Calculations with MACE-MPA-0 in MACE were used to find at which biaxial strain in the (001) plane the density of SrRuO3 (I4/mcm) came to 6.209 g/cm³, within 0.008 g/cm³. Runs were possible only at -1, 0, +1 and +2 %.

A first run was made at 0 %, giving 6.264 g/cm³. The value so far was too high. Since stretching a crystal usually lowers its density, the next run used +1 %, which gave 6.212 g/cm³. Since this lay within the tolerance, the search was complete.